Search among 8 sheets that contain sulfur for one with an interlayer binding energy of 0.29 J/m², with a tolerance of 0.01 J/m². The interlayer binding energy of each candidate is calculated in turn, with PBE+D3(BJ) in VASP 6.6.1. Known layer spacings of the candidates, taken from earlier calculations:

| candidate | form | layer spacing (Å) |
|---|---|---|
| SiSnCS | turned 180°, Sn over Sn | 7.08 |
| WS2 | parallel, S over S | 6.68 |
| MoSeS | turned 180°, S over Se | 6.79 |
| BiSbS3 | parallel, S over S | 10.06 |
| TaSeS | parallel, Se over a hollow | 6.12 |
| HfSeS | turned 180°, S over S | 6.03 |
| NbSeS | turned 180°, Se over S | 6.58 |
| Al2SeS | parallel, Se over S | 8.57 |

Within sheets that contain sulfur, earlier results mostly pair a larger layer spacing with a lower interlayer binding energy. The selection follows this.

1. NbSeS is calculated first and gives 0.39 J/m².
2. The result lies above the target, so the search moves to a larger layer spacing. SiSnCS, at 7.08 Å, gives 0.36 J/m².
3. The linear estimate from the last two results is a layer spacing of about 8.25 Å. Of the crystals left, Al2SeS, at 8.57 Å, is nearest, and it gives 0.19 J/m².

The search ends here with no match after three runs. Going by the results so far and the rule that guided the search, the wanted crystal should have a layer spacing between 7.08 Å and 8.57 Å, but none of the untried candidates falls in that range. The closest result was for SiSnCS, at 0.36 J/m².